The question here is which biaxial strain in the (100) plane sets the maximum zone-centre phonon frequency without LO shift of GaInAsP (Pmm2) to 308.69 cm⁻¹, within 0.50 cm⁻¹, and we answer it with PBE calculations in VASP. The available settings are -1, -0.5, 0, +0.5 and +1 %, and no others.

The search begins at 0 %, where the result is 305.98 cm⁻¹. The value is too low. With only one run we cannot tell the direction, so we try +1 % as well and obtain 301.33 cm⁻¹. Drawing a straight line through the last two results, we expect the target at about −0.58 %. The nearest setting, −0.5 %, yields 308.74 cm⁻¹. This value, 308.74 cm⁻¹ at −0.5 %, falls within the tolerance, so three runs suffice to reach 308.69 cm⁻¹.